# Searching films that contain calcium for a target electron affinity

The question is which of 10 films that contain calcium has an electron affinity of 3.6 eV, within 0.1 eV. I calculated candidates one at a time using LDA in GPAW. From earlier calculations I have the band gap for every candidate:

| candidate | crystal structure | film | band gap (eV) |
|---|---|---|---|
| CaZn2Sb2(11-20) | P-3m1 | 8.7 Å | 0.7 |
| BaCa2Sb2(11-20) | P-3m1 | 10.2 Å | 1.1 |
| CaHfO2F2(11-20) | R3m | 3.7 Å | 4.7 |
| CaO(110) | rock salt | 13.3 Å | 2.4 |
| CaMoS2Cl(100) | I-4m2 | 7.6 Å | 0.2 |
| CaZrO3(11-20) | P3m1 | 7.1 Å | 3.5 |
| CaBe2As2(11-20) | P-3m1 | 5.7 Å | 0.7 |
| Sr2CaF6(11-20) | P-3m1 | 3.9 Å | 6.0 |
| SrCa2S3(001) | – | 9 Å, Ca at the surface | 2.3 |
| CaF2(110) | fluorite | 20.7 Å | 5.9 |

For films that contain calcium, earlier results point to a pattern: a larger band gap usually comes with a smaller electron affinity. That is what I went by here.

I began with CaMoS2Cl(100) and got 5.1 eV. To bring the value down I chose CaO(110), with a larger band gap (2.4 eV). It gives 1.6 eV. From a linear estimate over the last two runs, the band gap should be about 1.1 eV. The closest remaining candidate is BaCa2Sb2(11-20) at 1.1 eV, which gives 2.8 eV. To bring the value up I chose CaZn2Sb2(11-20), with a smaller band gap (0.7 eV). It gives 3.5 eV. This crystal fits the target within the tolerance, and I stopped the search after four runs.